### Selection of crystals that contain scandium with a given bulk modulus

This section looks for a bulk modulus of 123 GPa, to within 5 GPa, among 15 crystals that contain scandium. The bulk modulus of each candidate is computed separately with PET-OMat-S in UPET 0.3.1.

Values of the volume per atom for all candidates were available from earlier calculations and are collected below.

```
candidate            volume per atom (Å³)
LaSc2N3 (P-3m1)                     13.67
ScAlGa2N4 (P-4m2)                   12.17
ScAlCdTe2S2 (C2)                    30.66
Sc2Ga3InN6 (Pm)                     10.95
YSc8AlN10 (Cmmm)                    11.64
YScAl2N4 (P2/m)                     10.78
Sc3PbC (Pm-3m)                      19.00
LuScMn2O6 (P-3m1)                   11.92
ScTaPd2Ge2 (R3m)                    18.76
Sc3GaInN5 (Cm)                      11.52
Sc3Al3Ga2Ru (P-62m)                 17.84
LiScTa (P6_3/mmc)                   18.54
YSc6GaN8 (C2/m)                     11.79
YSc2N3 (Immm)                       12.63
ScVSi2 (Pmc2_1)                     15.39
```

Since earlier results for crystals that contain scandium mostly pair a larger volume per atom with a lower bulk modulus, the candidates are chosen accordingly. We start with YSc2N3, which gives 174 GPa. The result exceeds the target. The next candidate therefore has a larger volume per atom: Sc3Al3Ga2Ru (17.84 Å³), which gives 95 GPa. Joining the last two results by a straight line gives about 15.99 Å³ as the volume per atom for the target. ScVSi2, with 15.39 Å³, is nearest among those left and gives 126 GPa. The crystal matches the target value 123 GPa within the tolerance, which ends the search.